Which of these 10 crystals that contain manganese has a transverse speed of sound of 3.400 km/s, within 0.070 km/s? We calculate the transverse speed of sound for one candidate at a time, using MACE-MPA-0 in MACE.

The table below lists the mean nearest-neighbour distance for each candidate, taken from earlier calculations.

| candidate | structure | mean nearest-neighbour distance (Å) |
|---|---|---|
| MnCoPdPt | Pmm2 | 2.679 |
| MnCoNi6 | P4/mmm | 2.487 |
| MnFeNi5Pd | Immm | 2.567 |
| MnNi2Pt | C2/m | 2.594 |
| Mn2N | P-31m | 1.942 |
| MnCo3Pd2Pt2 | Pmmm | 2.615 |
| MnFe2Pt | P-6m2 | 2.531 |
| Cs4MnCoS4 | I222 | 2.780 |
| TiMn2SnO6 | R3 | 2.026 |
| Mn3CdSe4 | P3m1 | 2.596 |

Earlier results tell us something useful about crystals that contain manganese: when the mean nearest-neighbour distance is larger, the transverse speed of sound is mostly lower. This guides which candidate we pick.

We start with MnFeNi5Pd. Its transverse speed of sound comes out as 3.247 km/s.

To bring the value up, we go to a crystal with a smaller mean nearest-neighbour distance: MnFe2Pt, at 2.531 Å. This gives 2.067 km/s.

The value for MnFe2Pt went the wrong way, even though its mean nearest-neighbour distance suggested otherwise. So the mean nearest-neighbour distance is not all that counts, and we continue. We are below the target, which points to a smaller mean nearest-neighbour distance. The next candidate is TiMn2SnO6, with a mean nearest-neighbour distance of 2.026 Å, and it gives 3.524 km/s.

The value is above the target. We move to a larger mean nearest-neighbour distance and pick MnCoNi6, with 2.487 Å, which gives 3.411 km/s.

So this is the crystal we were looking for, and the search stops here after four runs.